For NiCuSe2 (P3m1), we search for the biaxial strain in the (0001) plane that brings the strain normal to the plane to 0.779 %. A result within 0.100 % counts as a match. The method is r2SCAN, and the program is VASP. Only the following settings are possible for the runs: -2, -1, +1 and +2 %.

The first run is at -2 %. It gives 1.690 %. The result was too high, so the setting had to change. From physics, a crystal that is stretched in a plane usually gets thinner across it. This points to +1 %, which gave -0.683 %. From the last two runs, a straight line puts the target near -0.8 %. We use -1 %, which is nearest. This gives 0.817 %. This is within the tolerance of the target, so the search ends.

Every run from the steps above appears in the table below, with the first run at the top.

```
strain (%)  normal strain (%)
-2                      1.690
1                      -0.683
-1                      0.817
```